Finding the thickness of a film with (001) faces that gives GeN2 (Pa-3) a chosen electron affinity

We want to find the thickness of a film with (001) faces at which GeN2 (Pa-3) has an electron affinity of 3.685 eV, give or take 0.002 eV. To get there we run revTPSS calculations in VASP. Before any of this, the structures had already been relaxed with HSE06. The settings we can run are 4.7, 7, 9.4 and 11.7 Å, and those are the only ones available to us.

The first run is at 9.4 Å, and it gives 3.532 eV.

That falls short of the target. Since one run can't show the direction, we also try 7 Å, which gives 3.679 eV.

That step went the right way but not far enough, so we go on to 4.7 Å. It gives 3.684 eV.

This is close enough to 3.685 eV, and we can stop after three runs.

To keep track, this is the full list of runs, in the order they were done.

| thickness (Å) | electron affinity (eV) |
|---|---|
| 9.4 | 3.532 |
| 7 | 3.679 |
| 4.7 | 3.684 |